This page tracks a search: what pressure brings the lattice parameter a of SrGeO3 (cubic perovskite) to 3.7514 Å, to within 0.0050 Å? The calculations use PBEsol in CP2K 2026.2. We pick the answer from 0, 5, 10 and 15 GPa, because those are the only settings we can run.

Starting at 10 GPa, we obtain 3.7822 Å.
The current value is too high. Physics tells us that pressure usually shortens the lattice parameters. On that basis we pick 15 GPa next and get 3.7532 Å.
This meets the target of 3.7514 Å within the tolerance, which ends the search after two runs.